We looked for the share of Sn replaced by Ge that brings the density of KAu4Sn2 (I4/mcm) to 10.19 g/cm³ (tolerance 0.01 g/cm³), calculating with PBE in VASP. We can carry out calculations at 0, 25, 50, 75 and 100 %, and at no other settings.

Starting at 100 %, we obtain 10.16 g/cm³. The opening run used the end setting and fell short. Only one side of the range is left to try, so the next run uses 75 %, giving 10.19 g/cm³. That falls within the tolerance, which ends the search after two runs.